Using G0W0@PBEsol in VASP 6.6.1, we will calculate the band gap of 9 crystals that contain mercury one by one until we find one at 1.89 eV, allowing a deviation of 0.10 eV. For the geometry, the structures were taken as relaxed earlier with PBEsol. We already know the mean atomic mass of all candidates. It is listed below.

| candidate | mean atomic mass (u) |
|---|---|
| HgSO4 (F-43m) | 49.44 |
| MgCdHgTe3 (P3m1) | 120.02 |
| Ga2HgSe2 (R-3m) | 99.60 |
| Cd2HgF6 (P-3m1) | 59.93 |
| HgSiH2O4 (Pm) | 36.84 |
| AlGaHgS4 (I-4) | 60.79 |
| HgTe (P3_121) | 164.09 |
| CsHgF3 (cubic perovskite) | 78.10 |
| AlGaHgSe2 (C2/m) | 91.05 |

Here a trend helps: among crystals that contain mercury, a higher mean atomic mass mostly goes with a smaller band gap, according to earlier results. This guides which candidate to try next.

As a first try, MgCdHgTe3 gives 0.81 eV. This is too low, so a crystal with a lower mean atomic mass is taken next: AlGaHgSe2, with 91.05 u. It gives 1.87 eV. This crystal matches the target, which ends the search after two runs.